Sought: a crystal among 10 crystals that contain titanium with an elastic constant C33 of 467.9 GPa, to within 10.0 GPa. Calculations use r2SCAN in the unnamed code, one candidate after another. The table lists the mean nearest-neighbour distance for each candidate, taken from earlier calculations.

| candidate | mean nearest-neighbour distance (Å) |
|---|---|
| HfTiGe2 (P4/mmm) | 2.6541 |
| TiGa2Ag (I-4m2) | 2.7328 |
| HfTiPC (P4/mmm) | 2.3579 |
| TiIr3 (I4/mmm) | 2.7275 |
| HfTi2C3 (I4/mmm) | 2.1490 |
| KTiS2 (P-3m1) | 2.6526 |
| TiTaAlRu (P4mm) | 2.6994 |
| Ti2RuMo (P4/mmm) | 2.6807 |
| TiTaN2 (P-6m2) | 2.1598 |
| TiPtRuSi2 (I-4m2) | 2.4502 |

Earlier results for crystals that contain titanium show that those with a larger mean nearest-neighbour distance mostly have a lower elastic constant C33, and this guides the choice.

1. The first candidate is HfTi2C3, and its elastic constant C33 comes out as 523.0 GPa.
2. Since the value is too high, TiTaN2 follows, with its larger mean nearest-neighbour distance of 2.1598 Å. The result is 665.2 GPa.
3. With TiTaN2, the result moves away from the target despite its mean nearest-neighbour distance. The rule of thumb is only a guide, and the search continues. Since the value is too high, HfTiPC follows, with its larger mean nearest-neighbour distance of 2.3579 Å. The result is 462.3 GPa.

This crystal meets the target within the tolerance, which ends the search.